Using PBE in VASP 6.6.1, runs at several settings of the share of Pt replaced by Pd are made until the lattice parameter a of Pt (fcc) lies within 0.0020 Å of 3.9627 Å. The available settings are limited to 0, 25, 50, 75 and 100 %.

At 50 %, the first run yields 3.9487 Å.

Being below the target, this result alone does not show which way to move. A run at 25 % gives 3.9573 Å.

A linear estimate from the last two runs places the target near 9 %. The closest setting that can be run is 0 %, and it gives 3.9678 Å.

Since 3.9627 Å falls between the results for the neighbouring settings 0 % and 25 %, and neither result is within the tolerance, no setting is accepted. The closest is 0 %, with 3.9678 Å. A straight line through both results meets the target at about 12 %.